### Screening crystals that contain oxygen for a target maximum zone-centre phonon frequency without LO shift

The target is a maximum zone-centre phonon frequency without LO shift of 263 cm⁻¹, within 40 cm⁻¹. There are 15 crystals that contain oxygen to choose from. Each is calculated in turn with r2SCAN+D3(BJ) in the unnamed plane-wave code. We start from known values of the mean nearest-neighbour distance. Earlier calculations give them for all candidates, as listed below.

| candidate | mean nearest-neighbour distance (Å) |
|---|---|
| HfZnO3 (R-3) | 2.03 |
| TaBO4 (I4_1/amd) | 1.56 |
| CO2 (P6_222) | 1.38 |
| TiGeO4 (P6_3mc) | 1.74 |
| Cs2O (R-3m) | 2.84 |
| Ba2TiSiO6 (Fm-3m) | 2.05 |
| SeO2 (Aea2) | 1.62 |
| KSn2BiO6 (C2/m) | 2.08 |
| ZrO2 (I4_1/amd) | 2.07 |
| Zr3HfO8 (P-42m) | 2.07 |
| La2MgGeO6 (R-3) | 2.01 |
| H4C4NO (C2/c) | 1.12 |
| CeSeO (half-Heusler) | 2.71 |
| TiSiO4 (Cmmm) | 1.82 |
| ZnGaIn3CdO8 (R3m) | 2.06 |

We choose candidates using a trend in earlier results for crystals that contain oxygen. In these, the maximum zone-centre phonon frequency without LO shift is mostly lower when the mean nearest-neighbour distance is larger.

We start with H4C4NO, which gives 3208 cm⁻¹.

The result is above the target. The next choice is Cs2O, with a larger mean nearest-neighbour distance of 2.84 Å. It gives 282 cm⁻¹.

This crystal meets the target. The search took two runs.